This search uses PBE in ABINIT 10.8.3 to find out at which biaxial strain in the (0001) plane the minimum direct gap of SiC (P6_3mc) comes to 3.349 eV, within 0.005 eV. For this, the options are -2.4, -1.6, -0.8 and 0 %, with nothing outside that list.

We start at -0.8 %, which gives 3.320 eV.

The value is too low so far. One run is not enough to tell which direction helps, so we try -1.6 % next, which gives 3.285 eV.

Drawing a straight line through the last two results puts the target near -0.14 %. We run the nearest available setting, 0 %, and get 3.347 eV.

This result is within tolerance, and the search is done.